# Which of the crystals of space group R3 reaches the wanted formation energy

Which of 14 crystals of space group R3 reaches a formation energy of -1.417 eV/atom, within 0.080 eV/atom? To answer this, the formation energy is computed with PBE in Quantum ESPRESSO 7.5 for one candidate at a time.

Each candidate's volume per atom has been calculated before, and the table below summarizes these results.

| candidate | volume per atom (Å³) |
|---|---|
| Li2HfWO6 | 10.9 |
| Hf3Si3N8 | 11.9 |
| Hf3Ge3N8 | 13.7 |
| CrCuGe2O6 | 10.2 |
| Sc2AlGaS6 | 19.8 |
| Pd4Te7S | 24.3 |
| Sc2FeRuO6 | 11.2 |
| CoCuGe2O6 | 10.2 |
| Li2BiSbO6 | 12.5 |
| ScAl2BiO6 | 10.8 |
| Na2TiWO6 | 11.7 |
| Ag6WSiO8 | 15.9 |
| LiTa2AgO6 | 11.9 |
| Ti2RuBiO6 | 11.7 |

Earlier results for crystals of space group R3 indicate that a larger volume per atom mostly goes with a higher formation energy, and the workflow uses this to choose among the candidates. Beginning with Hf3Ge3N8, the workflow obtains a formation energy of -0.641 eV/atom. With the last result too high, CrCuGe2O6 is chosen next for its smaller volume per atom of 10.2 Å³. Its calculation gives -1.389 eV/atom. This crystal satisfies the target within the tolerance, which ends the search after two runs.